I wanted one of 8 crystals of three elements with a transverse speed of sound of 1.15 km/s, within 0.10 km/s. The candidates were calculated one by one with MACE-MPA-0 in MACE.

Here is the mean nearest-neighbour distance for each candidate, taken from earlier calculations:

| candidate | structure | mean nearest-neighbour distance (Å) |
|---|---|---|
| ScInN2 | P4/nmm | 2.2438 |
| Zr3GeO8 | Cmmm | 2.0132 |
| TiSnO3 | Imma | 2.0990 |
| Rb2PtBr6 | Fm-3m | 2.8061 |
| AlIn5P6 | Cm | 2.5165 |
| PdIrSi2 | Pmc2_1 | 2.4324 |
| SnSO | P2_13 | 2.3150 |
| TiTaN2 | P-3m1 | 2.1765 |

Among crystals of three elements, the earlier data show mean nearest-neighbour distance and transverse speed of sound mostly moving in opposite directions: a larger mean nearest-neighbour distance usually means a lower transverse speed of sound. The choice of candidates follows that.

I started with TiTaN2, which gives 3.79 km/s.

Since the result is above the target, I picked a crystal with a larger mean nearest-neighbour distance, Rb2PtBr6 with 2.8061 Å, and got 1.21 km/s.

It's within the tolerance, so this is the one. Total: two runs.